Which biaxial strain in the (100) plane gives Si2GeO6 (C222) a strain normal to the plane of 0.962 %, to within 0.200 %? Runs with PBEsol in Quantum ESPRESSO 7.5 settle the question. For this task, you pick your runs from -2, -1, +1 and +2 % and from nothing else.

You start at −2 % and obtain 1.988 %. So far the result is too high. We know that a crystal that is stretched in a plane usually gets thinner across it. This tells us which side to search, and the next run uses −1 %, which gives 0.989 %. That meets the target within the tolerance. The search ends here, after two runs.